This search looks for the share of Ag replaced by Li that brings the density of AgBr (rock salt) to 4.5 g/cm³, to within 0.2 g/cm³, using PBEsol in Quantum ESPRESSO. Because runs can only be performed at 0, 25, 75 and 100 %, the question comes down to choosing among these settings.

The search begins at 25 %, where the result is 6.0 g/cm³. This result is above the target, and one run alone cannot show which way the setting should move, so the next run is made at 0 %, giving 6.8 g/cm³. A linear estimate from the last two runs points to roughly 72 %, so the next run uses the nearest available setting, 75 %, and yields 4.4 g/cm³. That is within the tolerance, so the search ends there, after three runs.